The aim is to set the share of Hf replaced by Zr so that Hf2VRe3 (P6_3/mmc) reaches a density of states near the Fermi level of 0.793 states/eV per atom, to within 0.004 states/eV per atom. Calculations with PBE in GPAW 26.7.0 are used for this. Bear in mind that the runs are limited to 0, 25, 50, 75 and 100 %.

Run one, at 25 %, returns 0.772 states/eV per atom. That is too low. A second point is needed to see the trend. At 0 % the value is 0.751 states/eV per atom. On a straight line through the last two results, the target lies at about 50 %. At 50 %, the nearest available setting, we get 0.792 states/eV per atom. That lies within the tolerance. The search is complete after three runs.